Using PET-OMat-S in UPET, we look for the strain along [110] under uniaxial stress that brings the volume per atom of BaFe2As2 (I4/mmm) to 20.379 Å³, within 0.020 Å³. Keep in mind that the settings are fixed in advance. Only 0, +1, +2 and +3 % can be used.

The search begins with a run at 0 %, which gives 20.133 Å³. At this point the value is too low. It is known that stretching a crystal usually gives it more volume, so the search moves to +2 %. The result there is 20.326 Å³. If we draw a straight line through the last two results, it meets the target at roughly +2.5 %. We use the closest setting, +3 %, and obtain 20.419 Å³. Since +2 % and +3 % are neighbours and their results bracket 20.379 Å³ without either being close enough, no setting satisfies the tolerance. We report +3 % as the closest, with 20.419 Å³, and note that linear interpolation gives about +2.6 % for the target.